This section searches 11 crystals that contain tin for a band gap of 2.172 eV ± 0.090 eV. Calculations use r2SCAN in VASP 6.6.1, one candidate at a time. Input structures: relaxed with PBEsol. Each candidate is listed with its known mean atomic mass.

| candidate | structure | mean atomic mass (u) |
|---|---|---|
| Si5Ge2Sn3 | Cm | 64.18 |
| Si5Sn7 | P3m1 | 80.95 |
| HfSi2GeSn2N8 | Pm | 46.91 |
| SiGeSn2O8 | Cmmm | 38.84 |
| Na2ZnSnO4 | C222_1 | 36.76 |
| Sn2SeS | P2_1/m | 87.11 |
| Sr3TiSnO7 | I4mm | 45.12 |
| GeSnO4 | P2_1/m | 42.56 |
| SrSnO3 | I4/mcm | 50.87 |
| SiGe4Sn | Imm2 | 72.89 |
| Mg2Cu2SnSb | P-4m2 | 69.36 |

Among crystals that contain tin, a higher mean atomic mass has mostly gone with a smaller band gap in earlier results, and the search uses this.

Candidate 1: HfSi2GeSn2N8, result 1.798 eV. Since the value is below the target, GeSnO4 is chosen for its lower mean atomic mass (42.56 u). Result: 1.960 eV. Fitting a straight line to the last two points gives a mean atomic mass of about 36.87 u. Na2ZnSnO4, at 36.76 u, is the nearest match left. It yields 2.225 eV. With 2.225 eV, Na2ZnSnO4 meets the target of 2.172 eV after three runs.